Take GaIn2Sb2P (I-4m2). We change its share of In replaced by Al until the density is 5.087 g/cm³, within 0.060 g/cm³. The calculations are PET-MAD-S 1.6, done in UPET 0.3.1. There are runs at 0, 25, 50, 75 and 100 %. Those are the only settings we can use.

First try: 50 %. That gives 4.848 g/cm³. We are below the target. To learn which way to move, we run at 100 %. The result is 4.234 g/cm³. Draw a straight line through the last two runs. It hits the target at about 31 %. The nearest setting we can use is 25 %, and it gives 5.109 g/cm³. That is close enough to the target. The search took three runs.